Films with (001) faces screened by ionisation energy

Our candidates are 15 films with (001) faces. The goal is an ionisation energy of 8.1 eV, within 0.1 eV. Each calculation uses PBE in Quantum ESPRESSO 7.5 and covers one crystal.

We already know the mean nearest-neighbour distance of each candidate from earlier calculations:

```json
[
  {"candidate": "CaWO4(001)", "crystal structure": "I4_1/a", "film": "8.6 Å", "mean nearest-neighbour distance (Å)": 1.9039},
  {"candidate": "ZrO2(001)", "crystal structure": "I4_1/amd", "film": "8.1 Å", "mean nearest-neighbour distance (Å)": 2.0836},
  {"candidate": "HfSnO4(001)", "crystal structure": "P2_1/c", "film": "8.1 Å", "mean nearest-neighbour distance (Å)": 2.0171},
  {"candidate": "ZnO(001)", "crystal structure": "rock salt", "film": "10.8 Å", "mean nearest-neighbour distance (Å)": 2.1540},
  {"candidate": "ZrSO(001)", "crystal structure": "P2_13", "film": "11.5 Å", "mean nearest-neighbour distance (Å)": 2.1921},
  {"candidate": "SnF2(001)", "crystal structure": "P4_12_12", "film": "6.3 Å", "mean nearest-neighbour distance (Å)": 2.2055},
  {"candidate": "Ba2TiO4(001)", "crystal structure": "I4/mmm", "film": "13.5 Å", "mean nearest-neighbour distance (Å)": 2.2161},
  {"candidate": "SiO2(001)", "crystal structure": "P4_12_12", "film": "10.7 Å", "mean nearest-neighbour distance (Å)": 1.6004},
  {"candidate": "BiAsO4(001)", "crystal structure": "I4_1/a", "film": "5.9 Å", "mean nearest-neighbour distance (Å)": 1.8474},
  {"candidate": "PbTe(001)", "crystal structure": "rock salt", "film": "9.8 Å", "mean nearest-neighbour distance (Å)": 3.1880},
  {"candidate": "ScTaO4(001)", "crystal structure": "P2/c", "film": "10.3 Å", "mean nearest-neighbour distance (Å)": 1.9410},
  {"candidate": "LiInO2(001)", "crystal structure": "I4_1/amd", "film": "9.5 Å", "mean nearest-neighbour distance (Å)": 2.1767},
  {"candidate": "ZrTiO4(001)", "crystal structure": "P2/c", "film": "5.2 Å", "mean nearest-neighbour distance (Å)": 1.8956},
  {"candidate": "GeSnO4(001)", "crystal structure": "P2_1/c", "film": "5.1 Å", "mean nearest-neighbour distance (Å)": 1.8644},
  {"candidate": "RuP4(001)", "crystal structure": "P-1", "film": "18.8 Å", "mean nearest-neighbour distance (Å)": 2.2281}
]
```

Earlier results for films with (001) faces link the two properties the opposite way: a larger mean nearest-neighbour distance mostly comes with a lower ionisation energy. This holds for films with (001) faces, and we use it to guide the choice.

The first candidate is RuP4(001). Its ionisation energy comes out as 5.1 eV.

This is too low, so we go to a crystal with a smaller mean nearest-neighbour distance. That is SiO2(001), with 1.6004 Å. Its result is 8.1 eV.

Target met: SiO2(001) comes out at 8.1 eV. In total we made two runs.